The question is which biaxial strain in the (001) plane gives SrTe (rock salt) a density of 4.70 g/cm³, allowing 0.01 g/cm³. It is settled by PET-OMat-S calculations in UPET. The data cover the settings -0.8, 0, +0.8 and +1.6 % and no others.

At +1.6 %, the starting point, the result is 4.57 g/cm³. The value so far is too low. Since stretching a crystal usually lowers its density, the next setting is +0.8 %, on the side this points to. It gives 4.64 g/cm³. On a straight line through the previous two results the target falls at about +0.11 %. Running at 0 %, the nearest setting, gives 4.70 g/cm³. With that, the result lies within the tolerance, and the search stops after three runs.

Listed in order of execution, the runs are as follows.

```
strain (%)  density (g/cm³)
1.6                    4.57
0.8                    4.64
0                      4.70
```